### Selecting one of the crystals of two elements by its Debye temperature

The search looks among 15 crystals of two elements for one with a Debye temperature of 549.0 K, within 10.0 K. Each candidate is calculated in turn with MACE-MPA-0 in MACE 0.3.16.

Earlier calculations give the mean nearest-neighbour distance of each candidate. The table below lists them.

```
candidate             mean nearest-neighbour distance (Å)
Mg2Co (P6_222)                                     2.6397
Al3Fe4 (I4/mmm)                                    2.5011
SnTe (rock salt)                                   3.1985
Si7Sn5 (P3m1)                                      2.5036
NiRu5 (P-6m2)                                      2.6176
Ge9Sn (R3m)                                        2.4895
ThRu2 (cubic Laves)                                2.8730
Ga4Fe (Im-3m)                                      2.3846
ThN (rock salt)                                    2.5931
Mg2Sn (antifluorite)                               2.9334
Ni2O3 (R-3c)                                       1.9353
Pt3Si2 (Cmcm)                                      2.5002
RuMo3 (Fm-3m)                                      2.7021
Co2Ni (CdI2 type)                                  2.4646
Ti3Ag (Cu3Au type)                                 2.8927
```

Earlier results for crystals of two elements suggest a rule. A larger mean nearest-neighbour distance mostly comes with a lower Debye temperature. Candidates were chosen with this in mind. First, Si7Sn5 is tried. It gives a Debye temperature of 283.7 K. This falls short of the target. Ni2O3 is chosen next, since its mean nearest-neighbour distance of 1.9353 Å is smaller. The result is 544.9 K. Ni2O3 meets the target with 544.9 K. The search took two runs.